This section finds the biaxial strain in the (0001) plane that gives ZrNbCN (R3m) a Fermi velocity of 6.702 ×10⁵ m/s, within 0.010 ×10⁵ m/s. All runs used PBEsol as implemented in VASP. Only -1, 0, +1 and +2 % are available as settings for the runs.

A first calculation at +2 % yields 6.591 ×10⁵ m/s.
The result of the first run was too low. That run used a setting at the end of the range, so only one side was left to search. With +1 %, the value was 6.708 ×10⁵ m/s.
This lies within the tolerance, which ends the search after two runs.